Among 9 crystals of two elements, one with a mean nearest-neighbour distance of 2.157 Å, within 0.040 Å, was sought. Candidates were calculated one after another with PBE+D3(BJ) in the unnamed plane-wave code. The mean atomic mass of each candidate was already known and is listed below.

\begin{tabular}{lr}
\hline
candidate & mean atomic mass (u) \\
\hline
TaTe2 (Pnma) & 145.4 \\
ZrTe2 (Cmce) & 115.5 \\
BeI2 (Ibam) & 87.6 \\
As2Te3 (C2/m) & 106.5 \\
Sb7Br3 (C2/m) & 109.2 \\
CdTe5 (Pmna) & 125.1 \\
BP (P6\_3/mmc) & 20.9 \\
AsCl5 (P2\_1/c) & 42.0 \\
AlN (rock salt) & 20.5 \\
\hline
\end{tabular}

Earlier data on crystals of two elements linked a higher mean atomic mass with a larger mean nearest-neighbour distance in most cases. This relation, limited to crystals of two elements, directed the search.

1. The first calculation, for TaTe2, returned 2.793 Å.
2. Too high. A lower mean atomic mass was sought, and BeI2, at 87.6 u, gave 2.412 Å.
3. From the last two points, a straight line gave about 48.9 u for the mean atomic mass at the target. AsCl5, with 42.0 u, was nearest among those left and gave 2.202 Å.
4. A straight line through the last two results put the target at a mean atomic mass of about 32.2 u. Of the remaining candidates, BP came nearest (20.9 u) and gave 1.847 Å.

Search outcome: no match after four runs. Expected mean atomic mass of the wanted crystal, from the data and the search rule: 20.9 u to 42.0 u. Untried candidates in that range: none. Closest result: AsCl5, 2.202 Å.